Which of 11 crystals that contain molybdenum has a volume per atom of 14.28 Å³, within 0.30 Å³? The volume per atom is calculated for one candidate at a time with PBE in GPAW. The table below gives the known mean atomic mass of every candidate.

```
candidate       structure  mean atomic mass (u)
TiMo3               Pm-3n                  83.9
MoGeSnC              P3m1                  74.8
TaMoB4              P-6m2                  53.4
ZrPd6Mo              Pmm2                 103.2
ZrHfTi2Mo2N6           Pm                  53.4
AlCu2Mo             F-43m                  62.5
HfNb2Mo2C5           Imm2                  61.6
NbMo2Si6             C222                  50.4
Mo6C5                C2/m                  57.8
TaCo2Mo              Cmmm                  98.7
HfMo2         cubic Laves                 123.5
```

The choice is guided by earlier results for crystals that contain molybdenum. In these, a higher mean atomic mass mostly comes with a larger volume per atom.

The first candidate is TaMoB4. Its volume per atom comes out at 9.51 Å³. Below the target. The search turns to TaCo2Mo, whose mean atomic mass is 98.7 u, a higher value. Its result is 13.56 Å³. A linear estimate from the last two results gives a mean atomic mass of about 106.8 u. The closest remaining candidate is ZrPd6Mo, at 103.2 u. The result is 15.78 Å³. This search ends with no crystal found. It used three runs. The wanted mean atomic mass is expected between 98.7 u and 103.2 u, based on the results and the search rule. The candidates not yet computed all fall outside that range. The best result is 13.56 Å³, obtained for TaCo2Mo.